**Finding the biaxial strain in the (0001) plane that gives ZnPbI4 (P3m1) a chosen strain normal to the plane**

The aim here is to find the biaxial strain in the (0001) plane at which the strain normal to the plane of ZnPbI4 (P3m1) reaches 1.74 %, to within 0.20 %. This was done with calculations using PBE+D3(BJ) in GPAW. Only a fixed set of settings was available for the calculations, namely -2.4, -1.2, +1.2 and +2.4 %, so the answer has to be one of these.

The search began with a run at +2.4 %, giving -1.71 %. It is known that a crystal that is stretched in a plane usually gets thinner across it. As the result up to this point was too low, this pointed towards +1.2 %, which gave -0.85 %. A linear estimate from the last two runs puts the target at roughly -2.4 %, so the next run was at -2.4 %, the closest setting available. It gives 1.64 %. This is within the tolerance, so the search ended here.